PBE+D3(BJ) calculations in CP2K, one candidate at a time, seek an effective electron mass of 0.389 mₑ (within 0.010 mₑ) among 10 crystals that contain magnesium. Before these calculations, each structure was relaxed with PBEsol. For each candidate, the minimum direct gap from earlier calculations is as follows.

```
candidate,structure,minimum direct gap (eV)
Mg2SiGeO6,R3,4.75
Mg2Al3GaO8,Cm,3.41
Mg2ZnO3,C2/m,3.41
Mg2AsI,R3m,0.70
Mg6AsP3,R-3m,0.79
Mg2Zn2Te3S,Pm,0.57
MgZn3CdS5,R3m,1.71
MgZnO2,Cm,1.87
MgZnCdS3,P3m1,1.79
Mg2P2O7,C2/m,5.71
```

Among crystals that contain magnesium, those with a larger minimum direct gap have mostly had a larger effective electron mass in earlier results, and the choice of candidates follows this.

1. The search starts with Mg6AsP3, whose effective electron mass comes out as 0.119 mₑ.
2. The result is too low, so Mg2SiGeO6 follows, with a larger minimum direct gap of 4.75 eV. It yields 0.393 mₑ.

With the result inside the tolerance of the target, this crystal is the one sought. The search took two runs.